This record covers a search among 8 crystals of space group Imma for a shear modulus of 108.14 GPa within 3.00 GPa. The shear modulus of each candidate was calculated individually, using r2SCAN in the unnamed code.

The formation energy of each candidate was already known from earlier calculations and is listed below.

| candidate | formation energy (eV/atom) |
|---|---|
| La2ZrHfO7 | −3.827 |
| YAlO3 | −3.623 |
| GaInCdO4 | −1.762 |
| ZnAlInO4 | −2.255 |
| SnSeS | −0.464 |
| Ca3GeS | −1.274 |
| ScZnAlO4 | −2.993 |
| ZnAlGaO4 | −2.447 |

The candidates were ordered using a trend found in earlier results for crystals of space group Imma: those with a higher formation energy mostly had a lower shear modulus.

1. The initial candidate, ScZnAlO4, yielded a shear modulus of 90.74 GPa.
2. Too low. The next candidate, YAlO3, had a lower formation energy (−3.623 eV/atom) and gave 107.40 GPa.

This crystal fulfilled the target, 108.14 GPa, and the search ended after two runs.